The question was at which share of Te replaced by S the volume per atom of YTlTe2 (R-3m) reaches 28.515 Å³, within 0.400 Å³. We answered it with PBEsol calculations in VASP. The possible settings were 0, 25, 50, 75 and 100 %, and runs were restricted to these.

A first run was made at 75 % and gave 26.916 Å³. Because the value was too low and one run gave no direction, we made a second run at 25 %. It came out at 30.878 Å³. From a linear estimate through the last two runs, the target lay at about 55 %. We ran the nearest available setting, 50 %, and got 28.448 Å³. This was within the tolerance, so the search ended after three runs.